Finding the pressure that gives MgSnO2 (P4mm) its target lattice parameter a

At which pressure does the lattice parameter a of MgSnO2 (P4mm) hit 3.8936 Å, within 0.0020 Å? We find out by running PBE+D3 calculations in SIESTA 5.4.2. Keep in mind that the calculations can only be done at 0, 2, 4 and 6 GPa.

Our first run is at 0 GPa. It comes out at 3.9221 Å. So far the result is too high. We know that pressure usually shortens the lattice parameters, so that points to 2 GPa as the next setting. It gives 3.9067 Å.

The straight line through the two most recent runs hits the target around 3.7 GPa. At 4 GPa, the nearest available setting, we get 3.8930 Å. That is inside the tolerance, so the search stops here after three runs.